At which biaxial strain in the (001) plane does the band gap of BaTi2PbO6 (Pm) reach 1.860 eV, within 0.006 eV? We answer this with PBE calculations in SIESTA 5.4.2. Structures were relaxed beforehand with PBEsol. Calculations are available only at -1.5, -1, -0.5 and 0 %.

We begin at 0 % and obtain 1.926 eV. An end setting was tried first, and its result exceeded the target. Settings on one side are left, so -1 % is run next, yielding 1.824 eV. A linear estimate from the last two runs points to about -0.65 %. We run the nearest setting, -0.5 %, and obtain 1.859 eV. This satisfies the tolerance, and the search is complete after three runs.